# The pressure at which Al3InN4 (P3m1) reaches a chosen minimum direct gap

Problem: find the pressure for which the minimum direct gap of Al3InN4 (P3m1) is 2.584 eV, within 0.007 eV. Method: calculations with G0W0@PBE, carried out in VASP 6.6.1. The geometry of each crystal was taken from a previous relaxation with PBEsol. Keep in mind that the crystal can be computed at 0, 2, 4, 6 and 8 GPa only.

We start at 4 GPa. The result is 2.657 eV. Too high so far. To learn which way the value moves, we make a second run at 0 GPa, which gives 2.587 eV. This meets the target of 2.584 eV within the tolerance, and the search ends.